Which of 16 crystals that contain aluminium has a band gap of 1.53 eV, within 0.10 eV? The band gap is calculated with PBE in SIESTA, one candidate at a time. Structural relaxation used a different method, PBEsol. Known mean atomic masses of the candidates:

| candidate | mean atomic mass (u) |
|---|---|
| Zn3AlInO6 (R3m) | 39 |
| AlIn3O6 (Pm) | 47 |
| Al4Co2RhRu (Pmm2) | 54 |
| AlFeMo (I4mm) | 60 |
| TiAl2Co2 (I4mm) | 44 |
| Y3AlN4 (Cmmm) | 44 |
| AlTlAsP (P3m1) | 84 |
| Nb3Al (Pm-3n) | 76 |
| MnAl2CoPt4 (R-3m) | 119 |
| AlGa2P3 (Imm2) | 43 |
| ScAl2Ga3N6 (P31m) | 33 |
| YSc3AlN5 (Cm) | 32 |
| LaAl2BO6 (R32) | 30 |
| YAlGaN3 (C2/m) | 38 |
| AlCoNiPt (Pmmm) | 85 |
| V4Al2CO (P-3m1) | 36 |

The choice is guided by earlier results for crystals that contain aluminium: where the mean atomic mass is higher, the band gap is mostly smaller.

Calculated first, Al4Co2RhRu has a band gap of 0.00 eV.

Too low, so next is LaAl2BO6, with its lower mean atomic mass (30 u). It comes out at 2.89 eV.

The result exceeds the target, so the search moves to a higher mean atomic mass: AlIn3O6 (47 u) yields 0.66 eV.

A straight line through the last two results puts the target at a mean atomic mass of about 40 u. Of those left, Zn3AlInO6 comes nearest (39 u) and gives 1.56 eV.

This crystal is the one looked for, found after four runs.